For RuC3Br2O3 (C2/m), which pressure gives a band gap of 2.55 eV, within 0.01 eV? I find out by running r2SCAN+D3(BJ) calculations in the unnamed plane-wave code. Runs are available at 0, 2, 4 and 8 GPa and at no other setting.

I start at 0 GPa and get 2.59 eV.

Too high on the first run, at a setting that cannot be pushed further: so the remaining candidates all lie on one side. The next run uses 4 GPa and gives 2.52 eV.

The linear estimate from the last two runs is about 2.3 GPa. I use 2 GPa, the nearest available setting, which gives 2.54 eV.

This is within the tolerance of the target, so I stop here after three runs.